To find the biaxial strain in the (001) plane that brings the density of states near the Fermi level of Al3Co2CuRu2 (P2/m) to 1.03 states/eV per atom, within a tolerance of 0.01 states/eV per atom, a sequence of LDA calculations was run with FLEUR. The structures had been optimised beforehand with PBE, a different method from that of the present calculations. Because runs can be performed only at -1.5, 0, +1.5 and +3 %, the discussion that follows is confined to these settings.

A calculation at 0 % provides the starting value of 0.98 states/eV per atom. The result falls short of the target, but one run alone does not reveal which way to move, so a further calculation at +3 % follows and gives 1.06 states/eV per atom. A linear estimate based on the two latest runs gives roughly +1.9 %, and the calculation at the closest available setting, +1.5 %, returns 1.02 states/eV per atom. This value is within the tolerance of the target, so no further runs were needed, and the search was complete after three runs.